We look for a mean nearest-neighbour distance of 2.63 Å, within 0.02 Å, among 14 crystals that contain selenium. Each candidate is calculated separately. The method is rev-vdW-DF2, the program Quantum ESPRESSO. The mean atomic mass is already known for every candidate. The table lists it.

| candidate | structure | mean atomic mass (u) |
|---|---|---|
| Mo3TeSe5 | Cm | 90 |
| W3MoTe2Se6 | P-6m2 | 115 |
| Ge4Te2SeS | Pm | 82 |
| Ga2SeS | P-6m2 | 63 |
| TiWTe2Se2 | P-6m2 | 107 |
| TiReMo2Se8 | P-6m2 | 88 |
| Ge4TeSe2S | Pm | 76 |
| Sc2GeTe3Se | R3m | 89 |
| HfSnSeS3 | P3m1 | 79 |
| As4SeS | P-3m1 | 68 |
| TiTeSe | P3m1 | 85 |
| ZrTeSe | P-6m2 | 99 |
| SeBr | Aea2 | 79 |
| Ge2Sb4Te5Se3 | R3m | 108 |

We choose the next candidate with a rule from earlier results. For crystals that contain selenium, the mean nearest-neighbour distance is mostly larger when the mean atomic mass is higher.

1. Our first choice is TiWTe2Se2. The calculated mean nearest-neighbour distance is 2.66 Å.
2. The result is too high. A crystal with a lower mean atomic mass should help. We choose ZrTeSe, at 99 u, and get 2.82 Å.
3. Against the rule of thumb, ZrTeSe takes us away from the target. The mean atomic mass is not the only factor. The search continues. To bring the value down, the next choice has a lower mean atomic mass: HfSnSeS3, at 79 u, giving 2.59 Å.
4. The straight line through the last two results reaches the target at a mean atomic mass of about 82 u, and Ge4Te2SeS (82 u) is closest among those left. It gives 2.63 Å.

This is the crystal we want. It took four runs to find it.